To find at which biaxial strain in the (001) plane the strain normal to the plane of AlGa2N3 (Cm) comes to −1.1 %, within 0.1 %, we ran calculations with MACE-MPA-0 in MACE 0.3.16. Runs are possible at -1.5, -0.75, +0.75 and +1.5 % and at no other setting.

The first run, at −1.5 %, gives 1.0 %. The value so far is too high. Since a crystal that is stretched in a plane usually gets thinner across it, the next run moves to −0.75 %, which gives 0.5 %. Drawing a straight line through the last two results gives about +1.65 % for the target. The closest setting that can be run is +1.5 %. It gives −1.0 %. That result is close enough to −1.1 %, and the search stops.